Screening crystals of space group P3m1 for a target band gap

Goal: a band gap of 2.26 eV, within 0.10 eV, among 11 crystals of space group P3m1. Candidates are run singly with HSE06 in VASP. All structures had been relaxed with PBEsol before these calculations. The table gives the known mean atomic mass of every candidate.

| candidate | mean atomic mass (u) |
|---|---|
| Hg5PbS6 | 116.9 |
| Al2CS | 24.5 |
| ZrHfSiSe6 | 85.7 |
| GaAl3N4 | 25.8 |
| AlB2As3 | 45.6 |
| Al4In2As3P3 | 54.6 |
| CuAgCl2 | 60.6 |
| AlTlAsP | 84.3 |
| Au2BrCl | 127.3 |
| Mg4TeS3 | 40.1 |
| Hf2TiPb3O9 | 78.0 |

Earlier results for crystals of space group P3m1 show that those with a higher mean atomic mass mostly have a smaller band gap. This guides the choice of the next candidate. The first candidate is GaAl3N4, with a band gap of 4.71 eV. The value is too high. AlTlAsP, whose mean atomic mass is higher at 84.3 u, gives 0.84 eV. Estimating linearly, the target corresponds to a mean atomic mass of about 62.8 u. CuAgCl2, at 60.6 u, is run next and gives 2.08 eV. The last two results, joined by a straight line, point to a mean atomic mass of about 57.2 u. Next is Al4In2As3P3 (54.6 u): 1.66 eV. For Al4In2As3P3, the result departs from the target despite its mean atomic mass. The search goes on. Mg4TeS3 follows, chosen for its lower mean atomic mass of 40.1 u. Result: 2.27 eV. That meets the target within the tolerance. This crystal is the one sought, and the search ends here.